The aim was a band gap of 0.533 eV for Sb2Te3 (single layer), to within 0.004 eV, by adjusting the biaxial strain in its plane. The calculations used revPBE+SOC in FLEUR MaX-R8.1. Structural relaxation was carried out separately, with PBE, prior to these calculations. Calculations can only be run at the following settings: -2, -1, 0, +1 and +2 %.

At 0 %, the calculation gives 0.453 eV. That is too low, and a single run does not show which way to go, so the next run was at −1 %. It gave 0.524 eV. The direction was correct but the step too short, so I went on to −2 %, which gave 0.533 eV. The search ends here, with 0.533 eV at −2 %, after three runs.